## Finding the biaxial strain in the (001) plane that gives W2MoN3 (Imm2) a chosen density

This example asks at which biaxial strain in the (001) plane the density of W2MoN3 (Imm2) equals 13.285 g/cm³, to within 0.030 g/cm³. We answer it by calculations in VASP with r2SCAN. Calculations are available only at the following settings: -1.2, 0, +1.2 and +2.4 %.

We start at 0 % and obtain 13.700 g/cm³. The value so far is too high. Since stretching a crystal usually lowers its density, the next setting should lie on the side this indicates, so we try +1.2 %. It gives 13.489 g/cm³.

A linear estimate from the last two runs puts the target at about +2.4 %. The nearest setting we can use is +2.4 %, and it gives 13.279 g/cm³. That is close enough to 13.285 g/cm³, and the search stops after three runs.

The runs described above are set out in the next table, in the same order in which they were carried out.

| strain (%) | density (g/cm³) |
|---|---|
| 0 | 13.700 |
| 1.2 | 13.489 |
| 2.4 | 13.279 |